The question is which of 14 crystals of space group P2/m that contain cobalt has a formation energy of 0.15 eV/atom, within 0.02 eV/atom. The formation energy was calculated for one candidate at a time, with PBE in VASP. From earlier calculations, the mean nearest-neighbour distance is already available for all candidates:

```
candidate     mean nearest-neighbour distance (Å)
CoPtRuMoSi8                                2.3854
Ba2Mg3Hf2Co2                               2.8250
Co4Ni8PdPt                                 2.4809
Fe2CoPd                                    2.6118
CoPtMo2Si8                                 2.3939
Co3PtTe4                                   2.6263
CoNiIrRuSi8                                2.3528
Fe2CoPt                                    2.6178
Fe3Co2Ni                                   2.4441
CoCu2Pt                                    2.6053
Fe3Co2Pt                                   2.4490
Ti2CoRuSi8                                 2.4182
Fe2Co2NiPd3                                2.5769
Fe2CoCu                                    2.5237
```

As a guide, earlier results for crystals of space group P2/m that contain cobalt suggest that a larger mean nearest-neighbour distance usually goes with a higher formation energy, and candidates are chosen on that basis.

1. Starting with CoPtRuMoSi8, the result is -0.25 eV/atom.
2. Since the result is below the target, I chose a crystal with a larger mean nearest-neighbour distance, namely Fe2CoPt (2.6178 Å), which gave -0.04 eV/atom.
3. That is too low, so the next candidate should have a larger mean nearest-neighbour distance: Ba2Mg3Hf2Co2, at 2.8250 Å. It gave 0.14 eV/atom.

This crystal is therefore the one that was sought.